## A worked search: band gap across sheets that contain lead

This example shows how to search 10 sheets that contain lead for a band gap of 1.056 eV, to within 0.100 eV, by calculating the band gap of one candidate at a time with PBEsol in Quantum ESPRESSO 7.5.

Before we begin, it helps to look at the mean nearest-neighbour distance of each candidate, known from earlier calculations.

```json
[
  {"candidate": "SnPb3I8", "mean nearest-neighbour distance (Å)": 3.195},
  {"candidate": "PbI2", "mean nearest-neighbour distance (Å)": 3.213},
  {"candidate": "PbTe", "mean nearest-neighbour distance (Å)": 2.993},
  {"candidate": "ZrPbPBr", "mean nearest-neighbour distance (Å)": 2.653},
  {"candidate": "PbCl2", "mean nearest-neighbour distance (Å)": 2.894},
  {"candidate": "In2PbTe4", "mean nearest-neighbour distance (Å)": 2.993},
  {"candidate": "PbBr2", "mean nearest-neighbour distance (Å)": 3.027},
  {"candidate": "Sc2Pb2S5", "mean nearest-neighbour distance (Å)": 2.684},
  {"candidate": "ZrPbSe2S2", "mean nearest-neighbour distance (Å)": 2.598},
  {"candidate": "Ge2PbC3", "mean nearest-neighbour distance (Å)": 1.947}
]
```

We can use earlier results for sheets that contain lead here: those with a larger mean nearest-neighbour distance mostly have a larger band gap, so this guides the choice.

The search starts with SnPb3I8, for which we obtain 2.084 eV.

Since the value is too high, we look for a smaller mean nearest-neighbour distance. PbTe has 2.993 Å, and its result is 1.116 eV.

This lies within the tolerance, so we have found our crystal after two runs.